Among 12 crystals that contain silver, we look for one with a maximum zone-centre phonon frequency without LO shift of 602.01 cm⁻¹, within 20.00 cm⁻¹, calculating the maximum zone-centre phonon frequency without LO shift with PBEsol in VASP for one candidate at a time. The mean atomic mass is already known for every candidate and is listed below.

```
candidate           mean atomic mass (u)
KAgO2 (Cmcm)                          45
Ba2AgClO2 (R-3m)                      75
Al2CuAg (P2/m)                        56
AgSn (I4_1/amd)                      113
Na2InAgO2 (I4mm)                      50
Al3Cu2Ag (P2/m)                       53
Ga2Ag2TeSe3 (Fmm2)                    90
Na2Ag2TeSe (P4mm)                     78
Cs3AgS (P6_3/mmc)                    108
AgAu2 (Immm)                         167
CuAg2Sn (Heusler)                     99
InAgPt2 (P4/mmm)                     153
```

Earlier work on crystals that contain silver shows that their mean atomic mass and maximum zone-centre phonon frequency without LO shift mostly move in opposite directions: a higher mean atomic mass tends to mean a lower maximum zone-centre phonon frequency without LO shift. This informs our choice.

First in line is Ba2AgClO2. Its maximum zone-centre phonon frequency without LO shift is 547.89 cm⁻¹.

Being below the target, this calls for a candidate with a lower mean atomic mass. Al2CuAg, at 56 u, gives 341.90 cm⁻¹.

The result for Al2CuAg moved away from the target, against the rule of thumb, so the mean atomic mass is not all that matters here. We continue the search. Since the value is too low, the next candidate should have a lower mean atomic mass. We chose KAgO2, with 45 u, and found 590.89 cm⁻¹.

The result falls within the tolerance, so this is the crystal the search was after.